The question is at which share of Sn replaced by In the lattice parameter a of SnO (P4/nmm) comes to 3.8374 Å, within 0.0020 Å. The runs use PBE+D3(BJ) in VASP 6.6.1. Runs are possible only at 0, 6.25, 12.5 and 25 %.

The first run, at 12.5 %, gives 3.8059 Å. The value is too low. One run does not show the direction. A second run at 6.25 % gives 3.8160 Å.

Right direction, too short a step. Next run further on, at 0 %: 3.8382 Å. This lies within the tolerance. The search is complete after three runs. Interpolation between the runs puts exactly 3.8374 Å at about 0.23 %.